Selection by density of states near the Fermi level from crystals of space group R-3m that contain carbon

This section searches 8 crystals of space group R-3m that contain carbon for a density of states near the Fermi level of 0.281 states/eV per atom ± 0.004 states/eV per atom. Calculations use RPBE in VASP, one candidate at a time. Crystal structures were relaxed with PBEsol before these calculations.

The candidates and their known mean atomic mass:

| candidate | mean atomic mass (u) |
|---|---|
| TiWC2 | 64 |
| TiTaC2 | 63 |
| Ti2CN | 30 |
| Ta2NbW2C5 | 88 |
| Ti5CN4 | 31 |
| ZrTaC2 | 74 |
| ScTiC2 | 29 |
| HfTaC2 | 96 |

For crystals of space group R-3m that contain carbon, earlier results indicate that the density of states near the Fermi level is mostly lower where the mean atomic mass is higher. Candidates are selected accordingly. The search starts with Ti2CN, which gives 0.326 states/eV per atom. The value is too high. TiTaC2, whose mean atomic mass is higher at 63 u, is calculated next and gives 0.296 states/eV per atom. Fitting a straight line to the last two points gives a mean atomic mass of about 79 u. ZrTaC2, at 74 u, is the nearest match left. It yields 0.282 states/eV per atom. The result matches 0.281 states/eV per atom, so this crystal is the one sought. The search ends after three runs.